## A target bulk modulus among crystals of 5 elements

Calculations with MACE-MPA-0+D3(BJ) in MACE search 13 crystals of 5 elements for a bulk modulus of 205.8 GPa, within 5.0 GPa. One candidate is calculated at a time. The following table shows the mean nearest-neighbour distance for each candidate, taken from earlier calculations.

| candidate | structure | mean nearest-neighbour distance (Å) |
|---|---|---|
| Ba4Hf2TiSnO12 | I4/mmm | 2.2072 |
| BaSrHfTiO6 | F-43m | 2.1672 |
| MgAl3GaCdO8 | R3m | 1.9500 |
| SrLi2TaNbO7 | P4/mmm | 2.0479 |
| ZrSi2Ge4SnO16 | Cm | 1.8695 |
| Ba2Sr2Zr3HfO12 | P-1 | 2.2198 |
| BaSr2ZrTi2O9 | P-3m1 | 2.1478 |
| AlInBAs2P | C222_1 | 2.2934 |
| ZrHfTiSiO8 | I-4m2 | 1.7928 |
| Y4Cu4Se3SO4 | I4mm | 2.3316 |
| Cd4Hg4Te6SeS | Pmm2 | 2.7176 |
| BaSrZrPdO6 | F-43m | 2.1936 |
| Sr4MgZnB4O12 | C2/m | 1.6688 |

Earlier results for crystals of 5 elements show that those with a larger mean nearest-neighbour distance mostly have a lower bulk modulus. This trend guided the choice of candidates. The search starts with Ba2Sr2Zr3HfO12. The result is 152.5 GPa. This is too low. A crystal with a smaller mean nearest-neighbour distance is next. This is MgAl3GaCdO8, with a mean nearest-neighbour distance of 1.9500 Å. It gives 178.3 GPa. The result is too low. The next crystal, ZrHfTiSiO8, has a smaller mean nearest-neighbour distance of 1.7928 Å. It yields 207.2 GPa. This crystal is the one sought. The search needed three runs in total.